An electron affinity of 5.19 eV, within 0.02 eV, is the target. The 10 candidates are sheets that contain tellurium, and each is calculated individually with LDA in SIESTA. The geometries used here come from an earlier relaxation with PBE+D3(BJ). Earlier calculations give the band gap of every candidate. These values are collected in the table below.

```
candidate            form  band gap (eV)
GaGeTe       single layer           0.84
CaAsTe3      single layer           0.72
CrSiTe3          2 layers           0.40
ScSbTe3          3 layers           0.25
CuTe2Cl          2 layers           0.65
Bi5SbTe9         2 layers           0.53
BiSbTe3          2 layers           0.46
Bi3SbTe6         2 layers           0.51
BiSb3Te3Se3      2 layers           0.40
Hf3TeSe5     single layer           0.27
```

Earlier results for sheets that contain tellurium point to a relation between band gap and electron affinity. A larger band gap mostly comes with a smaller electron affinity. The search is guided by this relation.

The search starts with Bi3SbTe6, which gives 4.68 eV. A result that is too low calls for a smaller band gap. The candidate ScSbTe3 has 0.25 eV. It yields 5.19 eV. This value is within the tolerance. The search thus ends after two runs with this crystal.